Searching films with (001) faces for a chosen electron affinity

Among 8 films with (001) faces, we search for one whose electron affinity equals 5.12 eV to within 0.10 eV. Each candidate is calculated in turn with PBE in CP2K. The geometries were taken from an earlier relaxation with PBEsol. Earlier calculations give the band gap of each candidate, as listed in the following table.

| candidate | crystal structure | film | band gap (eV) |
|---|---|---|---|
| ZnO(001) | rock salt | 8.5 Å | 0.81 |
| CdSnO3(001) | Pnma | 11.0 Å | 0.68 |
| SiO2(001) | P4_32_12 | 5.3 Å | 3.26 |
| CsBSe3(001) | P2_1/c | 5.9 Å | 1.64 |
| NbNO(001) | P2_1/c | 10.2 Å | 1.60 |
| ScAlO3(001) | Pnma | 7.4 Å | 3.73 |
| Ti2GeSnO8(001) | Immm | 9.8 Å | 1.26 |
| BiVO4(001) | I4_1/a | 11.6 Å | 2.10 |

Within films with (001) faces, earlier results link a larger band gap to a smaller electron affinity in most cases, which offers a guide for the search.

A first calculation on CdSnO3(001) yields 5.89 eV. Since the value is too high, we move to a crystal with a larger band gap, namely Ti2GeSnO8(001) at 1.26 eV. Its result is 5.85 eV. Being above the target, this result leads us to BiVO4(001), which has a larger band gap of 2.10 eV. The calculation returns 5.09 eV. That crystal meets the target within the tolerance, so the search concludes here, having taken three runs.